**Screening cadmium-doped crystals for a chosen substitution energy**

Goal: among 12 cadmium-doped crystals, a crystal with a substitution energy of 8.363 eV (within 0.200 eV). Each candidate was run singly with PBE in VASP 6.6.1. The distance to the site's neighbours of each candidate was already known from earlier calculations:

```
candidate   crystal structure                                                               defect  mean distance to neighbours (Å)
In4AsP3                   R3m                                           Cd-doped, cell of 32 atoms                           2.5825
GaP                       R3m  Cd-doped, +1.6% biaxial strain in the (111) plane, cell of 32 atoms                           2.5356
NaTiCu3Se4              P-43m                                           Cd-doped, cell of 36 atoms                           2.7115
La3Sn              Cu3Au type                                           Cd-doped, cell of 32 atoms                           3.6090
PdBi                NiAs type                                           Cd-doped, cell of 32 atoms                           2.8547
MgB2                   P6/mmm                                           Cd-doped, cell of 24 atoms                           2.5603
AlGaIn2O6                  R3                                           Cd-doped, cell of 40 atoms                           2.2570
AlGa4InSb6               P3m1                                           Cd-doped, cell of 36 atoms                           2.8126
RbAlF4                 P4/mbm                                           Cd-doped, cell of 24 atoms                           2.1790
Ga2SbAs                  P3m1                                           Cd-doped, cell of 36 atoms                           2.7014
GaIn3O6                    R3                                           Cd-doped, cell of 40 atoms                           2.2710
ZrAl3                  I4/mmm                                           Cd-doped, cell of 36 atoms                           2.9701
```

For cadmium-doped crystals, earlier results showed distance to the site's neighbours and substitution energy moving in opposite directions: where the distance to the site's neighbours was larger, the substitution energy was mostly lower. The candidates were chosen accordingly.

1. Started with Cd-doped La3Sn, which gave 1.283 eV.
2. Result too low. Moved to a smaller distance to the site's neighbours with Cd-doped MgB2 (2.5603 Å): 2.066 eV.
3. To bring the value up toward the target, a smaller distance to the site's neighbours was tried: Cd-doped RbAlF4, at 2.1790 Å, which gave 8.455 eV.

The value fell within the tolerance, so the search ended with this crystal.